## Reaching a target mean nearest-neighbour distance in AlGaInP3 (P3m1) by adjusting the biaxial strain in the (10-10) plane

For AlGaInP3 (P3m1), the aim is a mean nearest-neighbour distance of 2.410 Å, within 0.002 Å. The biaxial strain in the (10-10) plane is varied, and each setting is calculated with PBE in CP2K 2026.2. Calculations are available only at -1, 0, +1 and +2 %.

The first setting tried is +1 %. It gives 2.421 Å. The value so far is too high. It is known that stretching a crystal usually moves its atoms apart. The next run therefore uses −1 %, which gives 2.397 Å. Drawing a straight line through the two latest points places the target near +0.1 %. The run is made at 0 %, the nearest available setting, and gives 2.410 Å. This lies within the tolerance of the target, and the search ends.

The complete sequence of runs is given in the table that follows.

```
strain (%)  mean nearest-neighbour distance (Å)
1                                         2.421
−1                                        2.397
0                                         2.410
```